## Finding the pressure that gives Si3N4 (P6_3/m) the wanted mean nearest-neighbour distance

We want to find the pressure at which Si3N4 (P6_3/m) has a mean nearest-neighbour distance of 1.7231 Å, within 0.0009 Å. The runs are done with WC in SIESTA 5.4.2. Keep in mind that calculations are available only at 0, 2, 4 and 8 GPa, so the answer has to be one of these settings.

A first run at 0 GPa gives 1.7409 Å. So far the result is too high. Recall that pressure usually brings the atoms closer together. Following that, we try 2 GPa next and obtain 1.7362 Å. Drawing a straight line through the last two results, we expect the target at about 7.6 GPa. The nearest setting we can use is 8 GPa, and it gives 1.7231 Å. The target is met within the tolerance, and the search is complete.

The table below lists all runs described above, in the order in which they were made.

| pressure (GPa) | mean nearest-neighbour distance (Å) |
|---|---|
| 0 | 1.7409 |
| 2 | 1.7362 |
| 8 | 1.7231 |